We want the uniaxial strain along z at which the volume per atom of HfN (rock salt) reaches 11.94 Å³, within 0.02 Å³. PBE calculations in the unnamed code answer this. Our data set gives results at -2.5, -2, -1.5, -1, -0.5, 0, +1, +1.5, +2, +2.5 and +3 % only.

We start at -2.5 %. The result is 11.47 Å³. Here stretching a crystal usually gives it more volume. Our result is too low, so -0.5 % is the sensible next step. It yields 11.70 Å³. A straight line through the last two runs reaches the target at about +1.59 %. The nearest available setting is +1.5 %. It gives 11.94 Å³. That is close enough to 11.94 Å³, and we stop here after three runs.